The question was at which strain along [010] under uniaxial stress the transverse strain of SnICl (Pnma) would be 0.5 %, with a tolerance of 0.1 %. It was answered by runs with rev-vdW-DF2 in VASP. Calculations could be carried out only at -1, -0.5, +0.5 and +1 %.

A first calculation at −0.5 % yielded 0.2 %.

−1 % was tried next and gave 0.5 %. It had been chosen because the value was too low and because a crystal that is stretched in one direction usually shrinks across it.

The result lay within the tolerance around the target of 0.5 %, so no further run was made.